## Screening crystals that contain gallium by volume per atom

We look for a volume per atom of 10.6 Å³, within 0.8 Å³, among 14 crystals that contain gallium. One crystal is calculated at a time. The method is MACE-MPA-0, and the program is MACE.

The table below gives the known mean atomic mass of every candidate.

```
candidate	structure	mean atomic mass (u)
CeGa2Pd2	P4/nmm	98.5
GaCd2CuTe4	Cm	108.6
GaBSbN	P3m1	54.1
GaCo3Ge2	P6/mmm	65.3
Ga3InSb3P	Pm	90.0
YGaIn2Sb4	Pmm2	109.4
ZnGaCuIr	I-4m2	97.7
Ga2In2AsP3	R3m	67.1
ZnGa2O4	spinel	38.4
Ga4InP5	I-4	54.9
GaB3Sb3P	R3m	62.3
AlGaInSb3	Imm2	96.1
Sc5GaN6	P-3m1	31.5
TaNbGa6	Cmme	86.5
```

Earlier results for crystals that contain gallium show a trend. Those with a higher mean atomic mass mostly have a larger volume per atom. This trend guides the choice of candidates.

The first crystal tried is ZnGaCuIr, with a volume per atom of 13.7 Å³.

The result is above the target. The next candidate should have a lower mean atomic mass. That is Ga3InSb3P, at 90.0 u, which gives 29.0 Å³.

The result for Ga3InSb3P moved away from the target, against the rule of thumb. So the mean atomic mass is not all that counts. The search goes on. Since the result is too high, Sc5GaN6, whose mean atomic mass is lower at 31.5 u, was calculated next, giving 11.2 Å³.

This matches the target of 10.6 Å³ within the tolerance. The search ends with this crystal.